This entry seeks the biaxial strain in the (100) plane at which Cu3SbS4 (I-42m) has a mean nearest-neighbour distance of 2.292 Å. A deviation of 0.001 Å is accepted. The runs use PBEsol in Quantum ESPRESSO. Each run must use one of the settings 0, +0.8, +1.6 and +2.4 %.

The first run, at 0 %, gives 2.285 Å. It is known that stretching a crystal usually moves its atoms apart. The value reached so far is too low. The next run therefore uses +0.8 %. Its result is 2.288 Å. A straight line through the last two runs reaches the target at about +1.87 %. The nearest available setting is +1.6 %. It gives 2.292 Å. This value counts as a match for the target of 2.292 Å. The search ends here.

The runs are summarized below. The rows follow the sequence of calculations.

```
strain (%)  mean nearest-neighbour distance (Å)
0                                         2.285
0.8                                       2.288
1.6                                       2.292
```